Goal: a mean nearest-neighbour distance of 2.267 Å, with a tolerance of 0.020 Å. Candidates: 9 crystals of four elements. Method: PBE in the unnamed plane-wave code, one crystal per run.

Candidates with their known mean atomic mass:

| candidate | mean atomic mass (u) |
|---|---|
| ZrRu6Si3Ge3 (P-6m2) | 76.91 |
| GaB2Sb2As (P3m1) | 68.30 |
| Sc6Al3GaN10 (Amm2) | 28.02 |
| LaZnSbO (P4/nmm) | 85.51 |
| YInPt2P (P4/nmm) | 124.97 |
| LuZrAu3Pt (Cm) | 175.36 |
| FeCuSO (P3m1) | 41.86 |
| Ti2Nb3VN6 (Cm) | 42.45 |
| Li6WSiS8 (P-42m) | 31.88 |

The choice rests on earlier results for crystals of four elements. There, the mean nearest-neighbour distance is mostly larger where the mean atomic mass is higher.

First up: FeCuSO. Result: 2.082 Å. To bring the value up, the next candidate has a higher mean atomic mass: ZrRu6Si3Ge3 (76.91 u). It returns 2.487 Å. A straight line through the last two results puts the target at a mean atomic mass of about 57.87 u. Closest among those left is GaB2Sb2As (68.30 u), which gives 2.266 Å. With this result, the crystal sought is identified.